Using GPAW with PBE, runs for Al2O3 (R-3c) at different values of strain along [0001] under uniaxial stress are made until the band gap comes within 0.01 eV of 5.67 eV. Only -3, -2, -1 and 0 % are available as settings for the runs.

At -1 %, the first calculation returns 5.74 eV. That is too high, and one run does not show which way to move, so a second run goes at 0 %. It gives 5.76 eV. Wrong direction. Switching to the other side, -2 % gives 5.71 eV. From the last two runs, a linear estimate gives roughly -3.6 %. The closest setting that can be run is -3 %, and it yields 5.67 eV. This meets the tolerance. Search finished.